Goal: among 15 crystals that contain zinc, find one with a minimum direct gap of 3.96 eV within 0.10 eV. Each candidate is calculated in turn with HSEsol using the unnamed plane-wave code. Relaxation of the structures had been done with PBEsol ahead of these runs. Already known for every candidate is its mean atomic mass, given here.

| candidate | mean atomic mass (u) |
|---|---|
| Zn2CdTe3 (I-4m2) | 104 |
| Zn5Se2S3 (C2) | 58 |
| Zn3Be2SeS4 (R3m) | 42 |
| Mg2ZnCdO4 (P4/mmm) | 36 |
| CaZn5O6 (P3m1) | 39 |
| Zn3SeS2 (Imm2) | 57 |
| K4ZnP2 (R-3m) | 41 |
| ZnCdO2 (P3m1) | 52 |
| MgZnO2 (R-3m) | 30 |
| ZnSnO3 (R32) | 46 |
| Mg3Zn2CdTe6 (P31m) | 90 |
| Mg5ZnO6 (P4/mmm) | 24 |
| CdZnS2 (P-4m2) | 60 |
| Ba2Zn3As2O2 (I4/mmm) | 73 |
| Zn5CdTe3Se3 (P3m1) | 88 |

Guiding the choice is a trend from earlier results for crystals that contain zinc: those with a higher mean atomic mass mostly have a smaller minimum direct gap.

With CaZn5O6 as the starting point, the result is 2.41 eV.

Too low. Turning to a lower mean atomic mass, the next candidate is Mg5ZnO6 (24 u), which gives 5.40 eV.

Linear estimate: a mean atomic mass near 31 u. The closest remaining candidate is MgZnO2 at 30 u, which yields 4.01 eV.

The search ends here, after three runs: this crystal meets the target, 3.96 eV.